Calculations with PET-MAD-S 1.6 in UPET are made one candidate at a time, to find which of 13 crystals that contain nitrogen has a Debye temperature of 538.11 K, within 20.00 K. As a starting point, here is the volume per atom of each candidate from earlier calculations.

| candidate | volume per atom (Å³) |
|---|---|
| Y2Sc3N5 (C2/m) | 12.69 |
| TiVCN (P4/mmm) | 9.32 |
| Ga3P2N (P3m1) | 17.15 |
| HfTiN2 (P-3m1) | 10.60 |
| RuWN (P4/nmm) | 11.48 |
| ScVN2 (R-3m) | 9.73 |
| Ga4InAs4N (R3m) | 21.22 |
| Cu2NF (P-4m2) | 11.47 |
| ThBrN (P4/nmm) | 21.82 |
| TaVN (P3m1) | 11.86 |
| Zr2W3MoN6 (Cm) | 10.80 |
| Si3N4 (I-43d) | 9.56 |
| YScIn2N4 (Pmm2) | 12.76 |

For crystals that contain nitrogen, earlier calculations suggest that the Debye temperature is mostly lower when the volume per atom is larger. The choice of candidates follows that trend.

A calculation for HfTiN2 opens the search and yields 568.83 K. Above the target, then. Next in line is Zr2W3MoN6, chosen for its larger volume per atom of 10.80 Å³, and it gives 548.78 K. This is the crystal the search was looking for, found after two runs.